**Screening of films with (11-20) faces for minimum direct gap**

Among 14 films with (11-20) faces, a crystal is sought whose minimum direct gap equals 1.06 eV, within 0.10 eV. Each candidate is calculated in turn with PBEsol in VASP. Known from earlier calculations, the mean nearest-neighbour distance of the candidates is as follows.

```
candidate	crystal structure	film	mean nearest-neighbour distance (Å)
LiNbO3(11-20)	R-3	7.8 Å	1.89
CdZnS2(11-20)	–	8 Å, S at the surface	2.33
ScZnAlO4(11-20)	R3m	4.8 Å	1.87
ZnHgS2(11-20)	P3m1	3.9 Å	2.30
SrAl2Si2(11-20)	–	8 Å, Sr at the surface	2.60
Ga2In2SbAsP2(11-20)	–	8 Å, Sb at the surface	2.44
Al2SbAs(11-20)	R3m	4.2 Å	2.47
Li2TaSbO6(11-20)	R-3	10.3 Å	1.93
Al2O3(11-20)	R-3	4.8 Å	1.76
La2SO2(11-20)	P-3m1	6.0 Å	2.42
ZnHg4Te5(11-20)	R3m	4.5 Å	2.69
HgP2(11-20)	P6_3/mmc	4.9 Å	2.49
Ba2TlPCl2(11-20)	P-6m2	4.4 Å	2.98
Al2AsP(11-20)	R3m	15.8 Å	2.38
```

Previous results show a trend within films with (11-20) faces: a larger mean nearest-neighbour distance mostly goes with a smaller minimum direct gap. The search uses this to choose.

The search starts with Ga2In2SbAsP2(11-20), whose minimum direct gap is found to be 1.46 eV.

Because the last result is too high, SrAl2Si2(11-20) is chosen next for its larger mean nearest-neighbour distance, 2.60 Å. It yields 0.79 eV.

From a straight line through the two latest points, a mean nearest-neighbour distance of about 2.54 Å is expected to meet the target. Next comes HgP2(11-20), whose mean nearest-neighbour distance of 2.49 Å is the closest available, with a result of 1.10 eV.

Since its value falls within the tolerance, this crystal is the one sought.